**Determination of the pressure required for a target mean nearest-neighbour distance in GeBi2Te4 (R-3m)**

The aim was to identify the pressure at which GeBi2Te4 (R-3m) has a mean nearest-neighbour distance of 3.00 Å, within 0.01 Å. To this end, r2SCAN+rVV10 calculations were carried out with the unnamed plane-wave code. The search is limited to the values 0, 2, 4 and 8 GPa, at which calculations can be performed.

At 4 GPa, a value of 2.98 Å was obtained. The value obtained so far was too low. Since pressure usually brings the atoms closer together, the search moved to 0 GPa, which gave 3.03 Å. The target is reached at about 2.4 GPa according to a straight line through the last two results. At 2 GPa, the closest available setting, 3.00 Å was found. Agreement within the tolerance was thereby reached after three runs, and the search was ended.